The task is to find the biaxial strain in the (0001) plane at which Fe2Co4SiPb (R-3m) has a mean nearest-neighbour distance of 2.3858 Å, to within 0.0004 Å. The calculations use PET-OMat-S in UPET. We can only run the calculation at the following settings: -1, -0.5, 0, +0.5 and +1 %.

The first run, at +0.5 %, gives 2.3820 Å.

The value is below the target, but one run does not show the direction. So we try 0 %, which gives 2.3860 Å. That is within the tolerance, and the search ends here.